Among 11 crystals of two elements, the search is for a crystal with an effective hole mass of 1.283 mₑ, within 0.020 mₑ, and the candidates are taken one by one and calculated with AM05 using Elk. The calculations start from crystal structures that had already been relaxed with PBEsol.

For each of the candidates, the band gap is known from previous calculations, as summarised in the table that follows.

| candidate | structure | band gap (eV) |
|---|---|---|
| BAs | zinc blende | 1.1 |
| HfO2 | fluorite | 3.8 |
| AlAs | zinc blende | 1.4 |
| NaCl | rock salt | 5.2 |
| Si3Ge | P3m1 | 0.3 |
| ZnSe | P6_3mc | 1.4 |
| Si2Ge | P-3m1 | 0.5 |
| AlAs | wurtzite | 1.7 |
| SrSe | rock salt | 2.1 |
| TlCl | rock salt | 2.2 |
| ZnS | P6_3mc | 2.2 |

For crystals of two elements, earlier results indicate that a larger band gap mostly comes with a larger effective hole mass. This relation is used to direct the search. The first crystal calculated is AlAs (wurtzite), which gives 0.297 mₑ. Since this is too low, a crystal with a larger band gap is taken next: NaCl, with a band gap of 5.2 eV, which gives 1.292 mₑ. This crystal thus meets the target of 1.283 mₑ, which concludes the search.